## Solving for the pressure at which GaIn2Se2S2 (P3m1) reaches a target density

The target is a density of 4.831 g/cm³ for GaIn2Se2S2 (P3m1), within 0.040 g/cm³. The setting to vary is the pressure. Each run uses r2SCAN+D3(BJ) in VASP. The search is limited to the settings 0, 2, 4 and 8 GPa.

At 4 GPa, the first run yields 5.263 g/cm³. The value so far is too high. We know that pressure raises the density. The next setting is therefore 0 GPa. It gives 4.845 g/cm³. This is close enough. The search is complete after two runs.